# Candidates from crystals that contain aluminium with a target minimum direct gap

Which of 15 crystals that contain aluminium has a minimum direct gap of 4.24 eV, within 0.30 eV? The minimum direct gap is calculated for one candidate at a time with DD-r2SCANH in VASP. The structures used here come from an earlier relaxation with r2SCAN.

The table below lists the mean atomic mass already known for each candidate.

```
candidate      structure  mean atomic mass (u)
Al2InAs3           I-4m2                  65.6
AlGa2InP4          P-42m                  50.6
KAlC2O6              R-3                  18.6
AlGa2Ag3O6          C2/m                  48.8
Sc2AlIn2N5           R3m                  41.7
Al2InP3            I-4m2                  43.6
Mg2AlCuSe4         I-42m                  56.9
AlGaInP3            Imm2                  50.7
CsAlC2O6             R-3                  28.0
ScAl2InN4           P2/m                  33.7
AlIn4As2P3           R3m                  72.9
Mg2AlCuTe4         I-42m                  81.2
HfAlAu      half-Heusler                 134.1
TaAlPt      half-Heusler                 134.3
ZrAlAu      half-Heusler                 105.1
```

Trend from earlier results, limited to crystals that contain aluminium: higher mean atomic mass, mostly smaller minimum direct gap. Candidates are picked accordingly.

1. The first candidate is AlGa2InP4, with a calculated minimum direct gap of 2.27 eV.
2. This is too low, so the next candidate has a lower mean atomic mass: CsAlC2O6, with 28.0 u. It gives 8.93 eV.
3. From the last two points, a linear estimate points to a mean atomic mass of roughly 43.9 u. Al2InP3, with 43.6 u, is the nearest candidate left. Its result is 2.69 eV.
4. Linear estimate: mean atomic mass about 39.7 u. Nearest remaining candidate: Sc2AlIn2N5, at 41.7 u. Result: 2.76 eV.
5. Since the value is below the target, a candidate with a lower mean atomic mass follows: ScAl2InN4, at 33.7 u. Result: 3.30 eV.

Outcome: none. Interval for the mean atomic mass, from the results and the search rule: 28.0 u to 33.7 u. Untried candidates in that interval: none. Closest result: ScAl2InN4, 3.30 eV.